# Screening point defects in crystals that contain germanium for a target maximum gap near the Fermi level

Among 12 point defects in crystals that contain germanium, we look for a maximum gap near the Fermi level of 0.99 eV. Anything within 0.06 eV will do. The maximum gap near the Fermi level comes from r2SCAN+rVV10 calculations in the unnamed code, done for one candidate after another. The table below lists the distance to the site's neighbours for each candidate. These values come from earlier calculations.

```
candidate	crystal structure	defect	mean distance to neighbours (Å)
Ge2As2Te5	P-3m1	12.5% Sb	3.02
Si2Ge3SnN8	Pm	O-doped, cell of 28 atoms	1.91
GeSe	Pnma	6.25% Nb	2.65
GeAs2Te4	R-3m	Br-doped, cell of 28 atoms	3.05
Ge2SnPbSe4	Pm	6.25% Cl, +2.25% biaxial strain in the (001) plane	3.00
CdGeP2	I-42d	Si-doped, cell of 32 atoms	2.48
GeSe2	I-42d	Sn-doped, cell of 48 atoms	2.80
GeS2	P4_2/nmc	Te-doped, cell of 24 atoms	2.55
BaGeB2O6	R-3	P-doped, cell of 40 atoms	1.88
Si5GeN8	Pm	C-doped, cell of 42 atoms	1.82
Ge4TeSeS2	Pm	Bi-doped, cell of 32 atoms	2.79
Si2Ge3Sn	Cm	Sb-doped, cell of 36 atoms	2.61
```

We can use a trend seen in point defects in crystals that contain germanium. Those with a larger distance to the site's neighbours mostly have a smaller maximum gap near the Fermi level.

The first candidate is Sn-doped GeSe2. Its maximum gap near the Fermi level comes out at 1.32 eV.

Since the value exceeds the target, the next candidate should have a larger distance to the site's neighbours. This is Ge2SnPbSe4 with 6.25% Cl, at 3.00 Å, which yields 1.02 eV.

So this is the crystal that matches the target of 0.99 eV. The search ends.